We look for an ionisation energy of 6.225 eV, within 0.050 eV, among 10 films that contain zinc. Each candidate is calculated in turn with LDA in CP2K 2026.2. All structures used here come from an earlier relaxation with PBE. From previous calculations, the band gaps of the candidates are:

```
candidate          crystal structure    film  band gap (eV)
Zn3Si2GeN6(10-10)               P31m   9.4 Å          0.785
ZnHg4Te5(100)                  I-4m2   7.0 Å          0.886
Mg2ZnO3(001)                    Immm  18.2 Å          1.284
ZnS(11-20)                       R3m   3.8 Å          2.950
ZnCdSe2(11-20)                   R3m   4.2 Å          2.091
CaZnF4(001)                   I4_1/a  11.2 Å          4.674
MgZnSeS(11-20)                  P3m1  12.1 Å          2.113
ZnCdSeS(11-20)                  P3m1   4.1 Å          2.488
ZnO(110)                 zinc blende   6.5 Å          1.338
ZnCd3Se2S2(010)                   Cm   6.3 Å          1.562
```

In previous results for films that contain zinc, the ionisation energy is mostly higher when the band gap is larger. That trend guides which candidate to try.

1. First calculated: ZnHg4Te5(100), giving 5.162 eV.
2. The value falls short, so the next choice is MgZnSeS(11-20), with a larger band gap of 2.113 eV. It comes out at 6.107 eV.
3. Below the target. Next is ZnCdSeS(11-20), with a band gap of 2.488 eV, which is larger. The calculation gives 6.256 eV.

So this crystal meets the target 6.225 eV, and no further candidates need to be checked.